Thickness of a film with (11-20) faces as a handle on the surface energy of CdGeN2 (P3m1)

We look for the thickness of a film with (11-20) faces that gives CdGeN2 (P3m1) a surface energy of 0.695 J/m², within 0.010 J/m², using MACE-MPA-0 calculations in MACE 0.3.16. You may choose from 4.9, 6.6, 8.2 and 9.8 Å, and no other settings are possible.

The search begins at 9.8 Å, which gives 0.613 J/m². Since the starting setting was an extreme one and its result came out too low, the search can only move in one direction. Trying 6.6 Å gives 0.702 J/m². The target of 0.695 J/m² is now met within the tolerance, and the search is complete.